For Ba2YGaS5 (Cmc2_1), the biaxial strain in the (010) plane is sought at which the band gap comes to 1.61 eV, with a tolerance of 0.01 eV. Each run is a PBEsol calculation in Quantum ESPRESSO 7.5. Calculations are available only at -1.5, -1, -0.5 and 0 %.

A first calculation at 0 % yields 1.56 eV. A value that is too low at the extreme setting of the range leaves only one direction open. The search continued with -0.5 % and obtained 1.61 eV. This lies within the tolerance, and the search ends after two runs.